## A target band gap among crystals of three elements

The candidates are 12 crystals of three elements. The goal is a band gap of 4.76 eV, within 0.20 eV. Each candidate is calculated separately with SCAN in GPAW. Before these calculations, the structures had been relaxed with PBEsol.

Each candidate's mean atomic mass is available before the search starts. The values are as follows.

| candidate | structure | mean atomic mass (u) |
|---|---|---|
| GaCuSe2 | I-42d | 72.8 |
| Ge3SnTe4 | Cmmm | 105.9 |
| NbAlO4 | C2/m | 30.6 |
| KBiO3 | cubic perovskite | 59.2 |
| Hf3SnO8 | P-4m2 | 65.2 |
| Nb3Cr3Ga2 | R32 | 71.8 |
| Mg3ZnSe4 | Pm-3m | 56.8 |
| LaYO3 | P3m1 | 55.2 |
| LiGaO2 | R-3m | 27.2 |
| Fe2TeC | Pmc2_1 | 62.8 |
| Cd4SeS3 | P-43m | 78.1 |
| K2Sn2O3 | R-3m | 51.9 |

Among crystals of three elements, a higher mean atomic mass mostly goes with a smaller band gap. The search uses this to choose the next candidate.

The search begins with GaCuSe2, which gives a band gap of 0.43 eV. The target is higher than this result. The next choice is NbAlO4, whose mean atomic mass is lower, at 30.6 u. It gives 4.10 eV. The value is too low. LiGaO2 is calculated next, because its mean atomic mass of 27.2 u is lower. The result is 4.70 eV. Its result matches the target of 4.76 eV within the tolerance. This crystal is the one sought.